What biaxial strain in the (001) plane gives Al2Au (antifluorite) the wanted density

Target for Al2Au (antifluorite): a density of 7.72 g/cm³, within 0.01 g/cm³. I vary the biaxial strain in the (001) plane and calculate each setting with AM05 in SIESTA. The settings available to me are -1, 0, +1 and +2 %, and no others.

I start at +1 %, which gives 7.61 g/cm³.

Stretching a crystal usually lowers its density. With the current value too low, that points me to -1 %, and the run there gives 7.72 g/cm³. Close enough to 7.72 g/cm³. I stop the search after two runs.